The aim is to find which of 16 crystals that contain iridium has a formation energy of -1.163 eV/atom, within 0.090 eV/atom. The formation energy is calculated with PBE+U in VASP, one candidate at a time.

From earlier calculations, the candidates have the following volumes per atom.

| candidate | structure | volume per atom (Å³) |
|---|---|---|
| Fe5IrO8 | C2 | 11.5 |
| La3Gd2Ir2 | C2/c | 29.5 |
| LiNiIrO4 | P1 | 10.9 |
| EuIr2B2 | Fddd | 15.4 |
| Gd2Au2Ir15 | R-3m | 16.8 |
| Gd4Ir9Ge5 | R-3m | 17.8 |
| Ca2GdGa7Ir2 | R-3m | 19.4 |
| EuIr4C4 | P4_2/nmc | 15.1 |
| Ba3NiIr2O9 | P6_3/mmc | 13.9 |
| EuIrGe | Pnma | 20.5 |
| Sr3MnIrO7 | I4mm | 13.3 |
| Eu2Rh6Ir6P7 | P-3 | 15.0 |
| MnFeIr2O6 | C2/m | 12.1 |
| Gd6Al16Ir7 | Fm-3m | 17.6 |
| Ca2CrIrO6 | P-1 | 11.6 |
| Mn2Ir2O7 | Fd-3m | 11.5 |

For crystals that contain iridium, earlier results show volumes per atom and formation energies rising together in most cases, and the choice of candidates follows this.

First, Gd2Au2Ir15 is calculated: -0.075 eV/atom.

To lower the result, LiNiIrO4 is chosen for its smaller volume per atom of 10.9 Å³. It gives -1.374 eV/atom.

A straight line through the last two results puts the target at a volume per atom of about 11.9 Å³. Of those left, MnFeIr2O6 comes nearest (12.1 Å³) and gives -1.138 eV/atom.

The result meets the target of -1.163 eV/atom within tolerance, and the search ends with this crystal after three runs.